At which pressure does LiTa2AgO6 (Cmmm) have a density of 8.14 g/cm³, within 0.03 g/cm³? The calculations below, done with PET-OMat-S+D3(BJ) in UPET 0.3.1, answer this. The setup allows runs at 0, 3, 6 and 12 GPa and at no other settings.

The first run, at 12 GPa, gives 8.53 g/cm³. The value so far is too high. Since pressure raises the density, the next run was 6 GPa, which gave 8.28 g/cm³. From a straight line through the last two points, the target falls at about 2.6 GPa. At 3 GPa, the nearest setting, the result is 8.15 g/cm³. That is close enough to 8.14 g/cm³, so no further runs are needed.